Using SevenNet-0 in SevenNet, candidates among 13 crystals that contain tin are calculated one by one until one has a volume per atom within 0.40 Å³ of 12.14 Å³.

Each candidate's mean atomic mass is listed here:

| candidate | structure | mean atomic mass (u) |
|---|---|---|
| Ti2MnSnO6 | R3 | 36.5 |
| SnSO5 | Pnma | 33.0 |
| BaSrZrSnO6 | Pmmm | 53.1 |
| CoRuSn2 | P2_1 | 99.4 |
| CuAgSn2 | P3m1 | 102.2 |
| Li2ZnSnS4 | I-4 | 40.8 |
| CaTa2SnO7 | Imma | 57.5 |
| BaCaTiSnO6 | I-4 | 44.0 |
| CaSnO3 | R-3 | 41.4 |
| CuAuSn2 | Pmma | 124.5 |
| MnSnBi2O6 | Cm | 68.8 |
| MgZnSnO4 | Imma | 38.9 |
| GeSn2 | fluorite | 103.3 |

For crystals that contain tin, earlier results suggest that a higher mean atomic mass mostly comes with a larger volume per atom. The candidates are picked with this in mind.

1. Starting with GeSn2, the result is 28.24 Å³.
2. Above the target: a lower mean atomic mass is needed, and Ti2MnSnO6, at 36.5 u, gives 12.19 Å³.

That matches the target of 12.14 Å³, and the search stops after two runs.